The search covers 13 crystals of space group C2/m, with the aim of finding a transverse speed of sound of 2.441 km/s (tolerance 0.100 km/s). Candidates were calculated one after another with SevenNet-l3i5 in SevenNet. For all candidates, the mean atomic mass is already known and is given in the following table.

```
candidate,mean atomic mass (u)
CoRu5Sn6,106.4
Fe2Ni5,57.9
Al2AgAuO4,52.9
Sc2NbCoO6,33.8
Al4GeO8,23.7
Al2GaInCu4O8,38.8
Sc4InN5,36.5
Cs4TlF5,83.1
FeRu5Sn6,106.1
ZrAl6W,54.6
Nb2As3,82.1
TaW3Si6Ge2,87.2
Hf5MnAs4,124.7
```

Among crystals of space group C2/m, a higher mean atomic mass has mostly gone with a lower transverse speed of sound in earlier results, and the selection was made accordingly. The calculation for Fe2Ni5, taken first, yields 2.784 km/s. This is above the target, so a crystal with a higher mean atomic mass was chosen next: Nb2As3, whose mean atomic mass is 82.1 u. It gives 2.396 km/s. This crystal is the one sought, and the search ends after two runs.